We are looking for a crystal among 12 elemental crystals whose Young's modulus is 253.26 GPa, give or take 10.00 GPa. Each candidate is calculated separately with PET-OMAD-S in UPET.

From earlier calculations we already know the mean nearest-neighbour distance of every candidate. The values are collected here:

```
candidate  structure  mean nearest-neighbour distance (Å)
Te            P3_121                               2.9451
Ir               fcc                               2.7075
Ca               bcc                               3.7332
Mo               bcc                               2.7107
Si            I4/mmm                               2.3385
S              Pm-3m                               2.5322
Rh              R-3m                               2.6635
Be               fcc                               2.2376
Se             Pm-3m                               2.7850
Sc               hcp                               3.1665
Ba               fcc                               4.3602
Te             Pm-3m                               3.1454
```

The choice is guided by what earlier results show for elemental crystals: where the mean nearest-neighbour distance is larger, the Young's modulus is mostly lower.

The first candidate is Ir, and its Young's modulus comes out as 637.10 GPa. We are above the target. The next crystal, Ca, has a larger mean nearest-neighbour distance (3.7332 Å) and gives 19.87 GPa. A straight line through the last two results puts the target at a mean nearest-neighbour distance of about 3.3454 Å. Among the remaining candidates, Sc comes nearest (3.1665 Å), and it gives 64.49 GPa. To bring the result up, we choose Mo, whose mean nearest-neighbour distance of 2.7107 Å is smaller. Its result is 247.50 GPa. This crystal meets the target of 253.26 GPa within the tolerance, so we stop after four runs.